At what biaxial strain in the (001) plane does the strain normal to the plane of Ru2SiGe (Pmn2_1) reach −0.848 %, within 0.080 %? We answer this with PBEsol calculations in VASP. Only -1, -0.5, +0.5 and +1 % can be used as settings for the runs.

A first calculation at +0.5 % yields −0.419 %.

The value so far is too high. Since a crystal that is stretched in a plane usually gets thinner across it, the next run uses +1 %, which gives −0.823 %.

That is within the tolerance of the target, so the search stops here.